# Adjustment of thickness of a film with (110) faces to reach the required ionisation energy of BN (zinc blende)

Objective: find the thickness of a film with (110) faces at which the ionisation energy of BN (zinc blende) reaches 6.525 eV, within 0.010 eV. Method: RPBE calculations in SIESTA. Structures: relaxed in advance with PBEsol, not with the method used for these values. Calculations can be carried out for 3.8, 8.9, 14 and 19.1 Å only, and at no other setting.

Starting at 14 Å, the calculation gives 6.560 eV.

Since the result exceeds the target and a single point gives no direction, a probe at 8.9 Å follows. It returns 6.527 eV.

The target of 6.525 eV is met within tolerance, and the search stops here.